We want the lattice parameter a of WMoO6 (Cmm2) to come to 10.570 Å, give or take 0.009 Å, by changing the pressure. Each run is a calculation with PET-OMAD-S in UPET 0.3.1. Only the following settings are available for runs: 0, 3, 6 and 9 GPa.

The run at 0 GPa comes first and gives 10.701 Å. Our current result is too high. We know that pressure usually shortens the lattice parameters, and this tells us to move to 3 GPa. There the value is 10.636 Å. If the value changes linearly, the target lies at about 6.0 GPa. So we take 6 GPa, the nearest setting, and find 10.575 Å. The value falls within the tolerance, so no further runs are needed. In all, the search took three runs.